# A crystal with a target net spin moment per atom among crystals of space group P-3m1

I looked for a crystal among 15 crystals of space group P-3m1 with a net spin moment per atom of 0.78 μB within 0.10 μB, calculating one candidate at a time with PBE in VASP.

Below is the mean nearest-neighbour distance of each candidate, taken from earlier calculations.

```
candidate,mean nearest-neighbour distance (Å)
CrCuS2,2.4541
Fe2Si,2.3841
MnNiP2,2.3222
Cs2CrAgCl6,2.6775
Co3Ni2Ag,2.4900
GdMn2Sb2,2.8059
LiTl2FeF6,2.1871
Sr2MnSnO6,2.0814
Ba2TiVS6,2.5894
FeNi2Pt,2.5223
Gd2SeO2,2.4605
HfVN2,2.1783
Mn3ZnTe4,2.8556
Eu3Te2S,3.1063
Al2FeCo3,2.4487
```

Among crystals of space group P-3m1, a larger mean nearest-neighbour distance has mostly gone with a larger net spin moment per atom in earlier results. That guided the choice here. For LiTl2FeF6, the first candidate, the result is 0.50 μB. The value is too low, so a larger mean nearest-neighbour distance is needed. MnNiP2, at 2.3222 Å, gives 0.45 μB. Against the rule of thumb, MnNiP2 moved the value away from the target. The mean nearest-neighbour distance evidently does not decide alone. I continued from there. Since the value is too low, the next choice is Fe2Si, whose mean nearest-neighbour distance is larger at 2.3841 Å. The result is 0.67 μB. A linear estimate through the last two results puts the mean nearest-neighbour distance at about 2.4150 Å. The nearest remaining crystal, Al2FeCo3 at 2.4487 Å, gives 0.83 μB. This crystal is the one being sought, so the search ends after four runs.